This search looks for the pressure that brings the minimum optical phonon frequency of ZnPt (P4/mmm) to 177 cm⁻¹ within 1 cm⁻¹. All runs use PBEsol in GPAW 26.7.0. The available settings were limited to 0, 2.5, 5 and 7.5 GPa.

The first run, at 5 GPa, gives 172 cm⁻¹. The result lies below the target. To find out which way to move, the next run is made at 2.5 GPa, which gives 167 cm⁻¹.

According to a straight line through the two latest runs, the target should be met near 7.5 GPa. The nearest setting, 7.5 GPa, gives 177 cm⁻¹. Here the target of 177 cm⁻¹ is met within the tolerance, after three runs in total.